Here we search for the pressure that brings the band gap of HgPbS2 (R3m) to 0.54 eV, to within 0.01 eV. Each trial is a calculation with r2SCAN+D3(BJ) in VASP. Only 0, 1.5, 3, 4.5 and 6 GPa are available as settings for the runs, and any answer must be chosen from among them.

The first run is made at 4.5 GPa and gives a value of 0.42 eV. That lies below the target, and one run alone cannot tell us the direction. A second run at 1.5 GPa gives 0.54 eV. This is close enough to 0.54 eV to count as a match, so no further runs are needed. In total we made two runs.